## Finding the biaxial strain in the (001) plane that gives Ge2SnN4 (Imma) a chosen strain normal to the plane

At what biaxial strain in the (001) plane does the strain normal to the plane of Ge2SnN4 (Imma) reach 1.743 %, within 0.200 %? We answer this with calculations using PBEsol in the unnamed plane-wave code. Only the following settings are available for runs: -2, -1, +1 and +2 %.

The run at +2 % comes first and gives −1.662 %.

The value so far is too low. Since a crystal that is stretched in a plane usually gets thinner across it, the next setting should be +1 %. The run at +1 % gives −0.835 %.

If the value changes linearly, the target lies at about −2.1 %. So we take −2 %, the nearest setting, and find 1.692 %.

The result at −2 %, 1.692 %, is close enough to 1.743 %, and we stop after three runs.